## Determination of the biaxial strain in the (001) plane that gave Ni2PdPtSi4 (Pm) the wanted strain normal to the plane

For Ni2PdPtSi4 (Pm), the biaxial strain in the (001) plane was sought at which the strain normal to the plane equalled 0.8 % to within 0.2 %. All runs used PBEsol in VASP. Runs were restricted to -1.6, -0.8, +0.8 and +1.6 %.

Run one was done at +1.6 % and gave −1.6 %. It was known that a crystal that is stretched in a plane usually gets thinner across it. As the current value was too low, the search moved to +0.8 %, which gave −0.8 %. A linear estimate from the last two results put the target at about −0.80 %. The run was made at −0.8 %, the closest setting, and gave 0.8 %. This satisfied the target value, 0.8 %, within the tolerance. The search was stopped after three runs.

The runs described above are listed below in the order in which they were carried out.

```
strain (%)  normal strain (%)
1.6                      −1.6
0.8                      −0.8
−0.8                      0.8
```